# Target density of states near the Fermi level of NiIr (P4/mmm): determination of the thickness of a film with (110) faces

The thickness of a film with (110) faces is sought at which NiIr (P4/mmm) has a density of states near the Fermi level of 1.57 states/eV per atom within 0.02 states/eV per atom. Each run is a PBE calculation in GPAW 26.7.0. Calculations are available only at 3.8, 7.5, 11.3 and 15.1 Å.

A first run at 15.1 Å yields 1.48 states/eV per atom. Since the first run, at an extreme setting, came out too low, only the settings on one side remain. Setting 11.3 Å follows and gives 1.58 states/eV per atom. With 1.58 states/eV per atom at 11.3 Å, the target is reached after two runs.